Finding the biaxial strain in the (001) plane that gives VPtSiGe (Pm) the wanted strain normal to the plane

The task is to find the biaxial strain in the (001) plane at which the strain normal to the plane of VPtSiGe (Pm) reaches 2.5 %, within 0.3 %. We answer this with PBEsol calculations in GPAW 26.7.0. The settings we are able to run are -3, -1.5, +1.5 and +3 %, and no others.

Starting at -3 %, we obtain 3.1 %.

We know that a crystal that is stretched in a plane usually gets thinner across it. With the current value too high, that points towards +1.5 %, and the run there gives -1.4 %.

Since the target falls between the runs at -3 % and +1.5 %, the next run is at -1.5 %, between the two. The result is 1.5 %.

Between -3 % and -1.5 % there is no further setting to try, and neither of them lands within the tolerance of the target. Of the two, -3 % comes closest with 3.1 %. If we draw a straight line between the results, 2.5 % is reached at about -2.4 %.